Finding which of the 11 films that contain indium has a band gap of 1.225 eV, within 0.050 eV, meant calculating the candidates one after the other, which I did with PBE in the unnamed plane-wave code.

For each candidate, the mean nearest-neighbour distance is known from earlier calculations. Here they are:

\begin{tabular}{lrrr}
\hline
candidate & crystal structure & film & mean nearest-neighbour distance (Å) \\
\hline
GaIn4As5(100) & Imm2 & 8.6 Å & 2.5885 \\
InCuO2(11-20) & R-3m & 5.0 Å & 1.9020 \\
GaInN2(010) & R-3m & 9.5 Å & 2.0416 \\
In2O3(0001) & R-3c & 9.8 Å & 2.1022 \\
Al3In2Sb5(11-20) & R3m & 6.8 Å & 2.7212 \\
Mn3Ga2InNi6(10-10) & P-3m1 & 10.8 Å & 2.4526 \\
In3Sn(111) & – & 9 Å, Sn at the surface & 3.1305 \\
GaInAsN(11-20) & R3m & 5.6 Å & 2.1747 \\
AlIn6(100) & C2/m & 17.5 Å & 3.1518 \\
Al2InN3(11-20) & P3m1 & 6.5 Å & 1.8833 \\
InTe(001) & – & 9 Å, In at the surface & 3.1090 \\
\hline
\end{tabular}

The choice was guided by earlier results for films that contain indium, where those with a larger mean nearest-neighbour distance mostly have a smaller band gap.

To begin with I took GaInN2(010), which gave 0.000 eV. Since the result was below the target, I moved to Al2InN3(11-20), with a smaller mean nearest-neighbour distance of 1.8833 Å, and got 1.222 eV. That matches 1.225 eV, so this crystal is the one the search was after.